## Finding a crystal with a target formation energy among crystals of three elements

The task: find, among 14 crystals of three elements, a crystal whose formation energy comes within 0.080 eV/atom of −0.811 eV/atom. Quantum ESPRESSO computes one candidate after the other with PBEsol. Below, each candidate appears with its known mean atomic mass.

| candidate | structure | mean atomic mass (u) |
|---|---|---|
| Al4CoCu | C2/m | 38.4 |
| ZrTiO4 | R-3m | 33.8 |
| NiRuGe | P6_3/mmc | 77.5 |
| ZnGeSe2 | R-3m | 74.0 |
| Fe2SiSn | P-6m2 | 64.6 |
| CaCu2Sb2 | P-3m1 | 82.1 |
| Be4CdS5 | I-4m2 | 30.9 |
| Sc2BN3 | P4/mmm | 23.8 |
| VWO4 | Cmmm | 49.8 |
| Mg3Hg2Se5 | I-4m2 | 86.9 |
| Ti4CN3 | P4/mmm | 30.7 |
| RbNaS | P4/nmm | 46.8 |
| MnFePd2 | Pmmm | 80.9 |
| Al4NiCu | C2/m | 38.4 |

The search draws on a trend in earlier results for crystals of three elements. Those with a higher mean atomic mass mostly show a higher formation energy.

We begin with ZrTiO4, which gives −3.175 eV/atom. Too low. We turn to Mg3Hg2Se5, whose mean atomic mass is higher at 86.9 u, and obtain −0.795 eV/atom. The result meets the target of −0.811 eV/atom, so this crystal is the answer.